The question addressed here is at which biaxial strain in the (001) plane the volume per atom of Ba2SnO4 (I4/mmm) equals 17.301 Å³ to within 0.040 Å³. Calculations with PET-OMat-S in UPET 0.3.1 are used to answer it. The available runs are restricted to the settings -1.6, -0.8, 0, +0.8 and +1.6 %.

A first calculation at 0 % gives 17.112 Å³. As the current value is too low and stretching a crystal usually gives it more volume, the search moves to +0.8 %. The result there is 17.290 Å³. This lies within the tolerance, and the search is complete after two runs.